Objective: the biaxial strain in the (001) plane at which FeNi5O6 (C2/m) has a volume per atom of 9.83 Å³, to within 0.02 Å³. Method: SevenNet-0 as implemented in SevenNet. Calculations are available only at the following settings: -1, 0, +1 and +2 %.

The first run, at 0 %, gives 9.60 Å³. The result so far is too low. Given that stretching a crystal usually gives it more volume, +2 % is chosen next and yields 9.84 Å³. This lies within the tolerance, and the search ends. Interpolation between runs gives exactly 9.83 Å³ at about +1.92 %.